The task: find, among 13 crystals of three elements, one with a mean nearest-neighbour distance of 2.5478 Å, to within 0.0300 Å. Each candidate is calculated separately with GFN1-xTB in tblite 0.8.0.

For every candidate, we already know the mean atomic mass:

| candidate | structure | mean atomic mass (u) |
|---|---|---|
| Al3Ga2As5 | I-4m2 | 60 |
| Ti2CN | P4/nmm | 30 |
| SiGe4Sn3 | Fmm2 | 84 |
| WMoSe4 | P-6m2 | 99 |
| B4PN3 | Cm | 15 |
| Al4GaP5 | Cm | 33 |
| Al7GaAs8 | Pm | 54 |
| AuB3As3 | Pm | 65 |
| Si2Ge3Sn | C222_1 | 65 |
| GaIn2P3 | P3m1 | 65 |
| B7As2N5 | I-4m2 | 21 |
| Si3Ge3Sn4 | R3m | 78 |
| Si6SnC5 | Pmm2 | 29 |

We use a trend from earlier results. In crystals of three elements, the mean nearest-neighbour distance is mostly larger when the mean atomic mass is higher. The first candidate is B4PN3. Its mean nearest-neighbour distance comes out at 1.6363 Å. The result is below the target. Next: a crystal with a higher mean atomic mass, namely SiGe4Sn3 (84 u). Result: 2.5028 Å. This is too low. So the next crystal should have a higher mean atomic mass. We take WMoSe4, with mean atomic mass 99 u. It gives 2.5474 Å. That matches the target. The search stops here.